We seek the pressure at which TaNbSe5 (Amm2) has a lattice parameter b of 5.1654 Å (tolerance 0.0020 Å). The lattice parameter b is calculated with PBE, using SIESTA. We may carry out runs at 0, 0.5, 1 and 1.5 GPa and at no intermediate or additional settings.

A first calculation at 0 GPa yields 5.1926 Å. So far the result is too high, and pressure usually shortens the lattice parameters. This points to 1 GPa, where we obtain 5.1719 Å. A linear estimate from the last two runs puts the target near 1.31 GPa. We take the closest setting, 1.5 GPa, and obtain 5.1600 Å. So no available setting reaches 5.1654 Å within the tolerance: 1 GPa and 1.5 GPa are neighbours whose results lie on either side of it. We settle on 1.5 GPa, the closer of the two, with 5.1600 Å. By linear interpolation the target corresponds to about 1.27 GPa.